## Which biaxial strain in the (001) plane brings KFeSe2 (C2/c) to the wanted density

To find the biaxial strain in the (001) plane at which the density of KFeSe2 (C2/c) comes to 3.84 g/cm³ (within 0.02 g/cm³), I did a series of PET-OMat-S calculations with UPET. Runs are possible at -3, -1.5, 0, +1.5 and +3 % and at no setting in between.

The run at -3 % came first, with 3.94 g/cm³. With the current value too high, and given that stretching a crystal usually lowers its density, the sensible next step was 0 %. It produced 3.76 g/cm³.

A linear estimate from the last two runs gives about -1.3 %. Running at -1.5 %, the nearest setting available, gave 3.85 g/cm³. Since that falls inside the tolerance, no further runs were needed. In total it took three runs.